Using HSE06 in PySCF, I searched for the strain along [100] under uniaxial stress at which the calculated minimum direct gap of AlInAsP (Pmm2) equals 1.77 eV to within 0.01 eV. The crystal structures were relaxed beforehand with PBEsol. Calculations can be carried out only at the following settings: -2, -1, 0, +1 and +2 %.

I started the search at 0 %, which gave 1.81 eV. With the result above the target and no direction yet known, I tried +1 % next, which gave 1.84 eV.

A straight line through the last two runs reaches the target at about -1.3 %. The nearest available setting is -1 %, which gave 1.77 eV. The result agrees with the target within the tolerance, and the search was complete after three runs.

The complete sequence of runs described above is listed in the following table.

```
strain (%),minimum direct gap (eV)
0,1.81
1,1.84
-1,1.77
```